The target was a change in volume per atom of -2.892 % for ZrGeO4 (Cmmm), within 0.100 %, reached by varying the pressure. The calculations used PET-OMat-S in UPET. Runs were possible only at 1.5, 3, 4.5 and 6 GPa.

The first run, at 1.5 GPa, gave -0.758 %.

An initial value above the target, obtained at the limit of the range, left settings on only one side to try. Next was 3 GPa: -1.480 %.

A linear estimate from the last two runs put the target near 5.9 GPa. The run at 6 GPa, the closest setting available, gave -2.833 %.

That met the target of -2.892 % within the tolerance, which closed the search.